Our aim is a band gap of 1.02 eV for Sc2AlInN4 (P2/m), within 0.02 eV, by choosing the share of In replaced by Ga. We find the right setting through PBEsol calculations done with VASP 6.6.1. The settings open to us are limited to 0, 33.3, 66.7 and 100 %, so only these can be considered.

At 66.7 %, the first calculation yields 1.18 eV. The value is above the target. With only one run we cannot yet tell the direction, so we try 100 % next, which gives 1.01 eV. This is within the tolerance, so the search ends here.